At which number of layers does the ionisation energy of MoS2 (P6_3/mmc) reach 5.55 eV, within 0.02 eV? rev-vdW-DF2 calculations in VASP 6.6.1 answer this. Only 1, 2, 3 and 4 layers are available as settings for the runs.

We start at 2 layers and obtain 5.71 eV. The result lies above the target. To find the direction, we run at 3 layers, which yields 5.60 eV. Still short of the target, we step further to 4 layers, which returns 5.55 eV. We accept this result, since it falls within the tolerance around the target 5.55 eV. The search ends after three runs.